Using VASP at the PBE level, we calculate the volume per atom of 13 crystals that contain titanium one at a time until a value of 15.6 Å³, within 0.4 Å³, is found. Known values of the mean atomic mass for all candidates are summarised as follows.

```
candidate,mean atomic mass (u)
TiPdSe2 (Pmmm),78
Ti4C (Pm-3m),41
TiSi2 (Cmcm),35
Ti3H2 (P-62m),29
Ti3PtGe (Pm-3m),82
Ti4C (P4/mmm),41
Ti4HBr (P4/mmm),45
Ti4C3 (Pm-3m),33
Ti5MoSi (P4/mmm),52
TiTa2 (P4/mmm),137
Zr2TiB2 (Amm2),50
ZrTi2B3 (P6/mmm),37
Ti6O (P-31m),43
```

In the case of crystals that contain titanium, earlier work shows that a higher mean atomic mass is largely associated with a larger volume per atom, and the search is steered accordingly.

The initial calculation, for TiTa2, returns a volume per atom of 18.8 Å³. Since the result lies above the target, the next candidate should have a lower mean atomic mass. The choice is TiPdSe2 (78 u), giving 23.3 Å³. Contrary to expectation, TiPdSe2 takes the result further from the target. The mean atomic mass is thus not all that matters, and the search proceeds. With the value too high, a lower mean atomic mass is sought, and Ti3H2 (29 u) is selected. It returns 11.0 Å³. A linear estimate from the last two results suggests that the target corresponds to a mean atomic mass near 47 u. The nearest remaining candidate is Ti4HBr, with 45 u, which yields 16.4 Å³. Joining the two most recent results with a straight line indicates a mean atomic mass of roughly 43 u. Ti6O, at 43 u, is the closest remaining choice and returns 15.4 Å³. The target is reproduced within the tolerance, and this crystal is accordingly selected.